At which biaxial strain in the (100) plane does the lattice thermal conductivity at 300 K of MgZn2O3 (I-4m2) equal 35.41 W/(m K), within 0.20 W/(m K)? The question is answered by PET-MAD-S 1.6 calculations in UPET. Results may be obtained at -1, 0, +1 and +2 %, but not at intermediate or other settings.

The search begins at −1 %, where the result is 36.76 W/(m K).

At the limit of the range the value obtained was higher than required. The search therefore moves inward to +1 %, for which the calculation gives 35.41 W/(m K).

This satisfies the tolerance. In total the search comprised two runs.